Mean nearest-neighbour distance of CaMgC2O6 (R-3) as a function of pressure

The mean nearest-neighbour distance of CaMgC2O6 (R-3) was to be brought to 1.4600 Å, within 0.0010 Å, by choice of the pressure. The runs used PBEsol in Quantum ESPRESSO. Runs were possible only at the following settings: 0, 4, 8 and 12 GPa.

The first run, at 4 GPa, gave 1.4683 Å. The next setting, 8 GPa, was chosen on the side indicated by the fact that pressure usually brings the atoms closer together, as the value so far was too high. It gave 1.4604 Å. This was close enough to 1.4600 Å, and the search was closed after two runs.